At what strain along [1-100] under uniaxial stress does the volume per atom of InAlN2 (P3m1) come to 13.118 Å³, to within 0.010 Å³? I looked for it with PBE+D3(BJ), run in CP2K 2026.2. The runs are limited to 0, +0.75, +1.5 and +2.25 %.

At 0 %, the first result is 13.092 Å³. The current value is too low. The relevant fact here is that stretching a crystal usually gives it more volume. Following it, the next setting is +1.5 %. That run gives 13.187 Å³. The linear estimate from the last two runs is about +0.41 %. I used +0.75 %, the closest setting, and got 13.140 Å³. The target of 13.118 Å³ lies between the results for 0 % and +0.75 %. These two are neighbouring settings. Neither result is within the tolerance. The closer one is +0.75 %, with 13.140 Å³. A straight line between the two results would reach the target at about +0.41 %.